Among 13 crystals that contain tungsten, we search for one whose effective hole mass is 1.14 mₑ within 0.03 mₑ. The candidates are calculated one by one with rev-vdW-DF2, using CP2K.

The table below gives the minimum direct gap for each candidate, taken from earlier calculations.

| candidate | minimum direct gap (eV) |
|---|---|
| WBr2O2 (Pmma) | 0.691 |
| ZrWO5 (Pm) | 1.077 |
| WMoTe2S2 (Cm) | 1.081 |
| W2Mo2Te7Se (P3m1) | 0.637 |
| WMoO4 (Cm) | 1.351 |
| W2MoSe2S4 (Cm) | 1.367 |
| W2Mo2Te5Se3 (P3m1) | 0.660 |
| WMo3Te8 (Imm2) | 0.906 |
| WS3 (P-42_1m) | 1.151 |
| WMoS4 (P-6m2) | 1.521 |
| WSeS (Pm) | 1.171 |
| WMoSe2S2 (Pm) | 1.300 |
| WSeS (P3m1) | 1.174 |

In crystals that contain tungsten, as earlier results show, the effective hole mass mostly decreases as the minimum direct gap becomes larger. This served as our guide in the search.

The first candidate is WSeS (Pm), and its effective hole mass comes out as 0.79 mₑ. The result is below the target. We therefore pick WMo3Te8, whose minimum direct gap is smaller at 0.906 eV, and obtain 1.30 mₑ. A linear estimate from the last two results gives a minimum direct gap of about 0.989 eV. The closest remaining candidate is ZrWO5, at 1.077 eV. It gives 1.84 mₑ. Here the result for ZrWO5 went against the trend in minimum direct gap, moving away from the target. We take this into account and continue. Since the value is too high, the next choice is WS3, with a larger minimum direct gap of 1.151 eV. Its result is 1.15 mₑ. Since this crystal meets the target, we stop here.